Using PET-OMat-S in UPET, we calculate the formation energy of one candidate after another from 9 crystals that contain hafnium until one comes within 0.070 eV/atom of -0.466 eV/atom. Earlier calculations give the mean nearest-neighbour distance for every candidate, as set out in the following table.

```
candidate,mean nearest-neighbour distance (Å)
HfVSiGe (Pmm2),2.567
HfWMo2N2 (P4mm),2.175
Sc2Hf2CuAg3 (I4mm),2.885
Zr4Hf3N7 (C2/m),2.263
HfNb2N3 (P-3m1),2.231
Sc2HfNbAg4 (Pmm2),2.914
Hf2Ti2CrN5 (I4mm),2.115
Zr2HfN3 (I4/mmm),2.254
HfNiSi2 (Pmn2_1),2.466
```

Since earlier results for crystals that contain hafnium show the formation energy mostly to be higher when the mean nearest-neighbour distance is larger, the candidates are chosen with this in mind.

Starting with Hf2Ti2CrN5, we obtain a formation energy of -1.509 eV/atom. Since the value falls short of the target, the next candidate should have a larger mean nearest-neighbour distance. This is HfVSiGe, at 2.567 Å, which yields -0.256 eV/atom. From the last two results, a straight line suggests a mean nearest-neighbour distance of about 2.491 Å. The remaining candidate closest to this is HfNiSi2 (2.466 Å), giving -0.544 eV/atom. The search ends here without a match. Judging by the results so far and the rule that guided the search, the crystal sought should have a mean nearest-neighbour distance between 2.466 Å and 2.567 Å, yet none of the candidates still untried falls in that range. The closest result was that of HfNiSi2, at -0.544 eV/atom.